**Share of Ga replaced by In as a handle on the density of Ga3AsP2 (Cc)**

At which share of Ga replaced by In does the density of Ga3AsP2 (Cc) come to 4.84 g/cm³, within 0.02 g/cm³? Calculations with PET-OMat-S in UPET 0.3.1 answer this. Runs can only be set up at the following settings: 0, 33.3, 66.7, 83.3 and 100 %.

We start at 33.3 % and obtain 4.61 g/cm³. With the result below the target and only one run done, the direction is unclear. A run at 83.3 % gives 4.80 g/cm³. A straight line through the last two runs reaches the target at about 94 %. The nearest available setting is 100 %, which gives 4.85 g/cm³. That is close enough to 4.84 g/cm³ to lie within the tolerance, so the search stops after three runs.